## The mean nearest-neighbour distance of AlGaInSb3 (P3m1) as a function of biaxial strain in the (0001) plane

For AlGaInSb3 (P3m1), we search for the biaxial strain in the (0001) plane that gives a mean nearest-neighbour distance of 2.7247 Å within 0.0005 Å. The runs use PET-OMat-S in UPET. Calculations are available only at 0, +0.5, +1 and +1.5 %.

A first run at 0 % yields 2.7217 Å. The current result is too low. It is known that stretching a crystal usually moves its atoms apart. The search therefore moves to +1 %, which gives 2.7277 Å. A straight line through the last two points meets the target near +0.50 %. We take +0.5 %, the nearest setting, which gives 2.7247 Å. The target is reached within the tolerance. In total, three runs were made.